The question is at which biaxial strain in its plane the minimum direct gap of Hf3TiS8 (single layer) reaches 0.89 eV, within 0.02 eV. I approached it with r2SCAN calculations in the unnamed code. It should be said that the calculations are restricted to -2, -1, 0, +1 and +2 %.

At 0 %, the calculation gives 0.96 eV. The value is above the target. Since one point does not indicate the direction, I tried -1 % next, which gave 0.88 eV. That is close enough to the target of 0.89 eV, and the search concludes after two runs. If one interpolates between the runs, a value of exactly 0.89 eV corresponds to about -0.87 %.